Which of 12 crystals of space group Pm has a minimum optical phonon frequency of 37 cm⁻¹, within 2 cm⁻¹? To answer this, PET-MAD-S 1.6+D3(BJ) calculations in UPET 0.3.1 were run for one candidate at a time. Known values of the mean atomic mass for the candidates were as follows.

| candidate | mean atomic mass (u) |
|---|---|
| CdHg3O4 | 97.27 |
| In8Te3Se3S2 | 100.15 |
| Bi4Se3SI4 | 134.37 |
| BiSb3Te2Se4 | 114.53 |
| Al6SbAsP4 | 40.21 |
| BiSb3Te3Se3 | 119.40 |
| ZrPtSe2S2 | 84.73 |
| Ga4In4Se7S | 82.69 |
| GaIn3Te4 | 115.57 |
| TaSbO5 | 54.67 |
| AlIn5P6 | 65.58 |
| Si4GeSnN8 | 29.70 |

Earlier data on crystals of space group Pm linked a higher mean atomic mass with a lower minimum optical phonon frequency in most cases. This relation, limited to crystals of space group Pm, directed the search.

First, ZrPtSe2S2 was calculated. Its minimum optical phonon frequency came out as 41 cm⁻¹.

The result lay above the target. The next candidate, CdHg3O4, had a higher mean atomic mass (97.27 u) and gave 45 cm⁻¹.

The rule of thumb failed for CdHg3O4, whose result lay further from the target. The mean atomic mass was therefore not the whole story, and the search proceeded. Since the value exceeded the target, GaIn3Te4 was chosen for its higher mean atomic mass of 115.57 u. Its result was 35 cm⁻¹.

With this result inside the tolerance, the crystal was identified and no further candidates were examined. The search used three runs.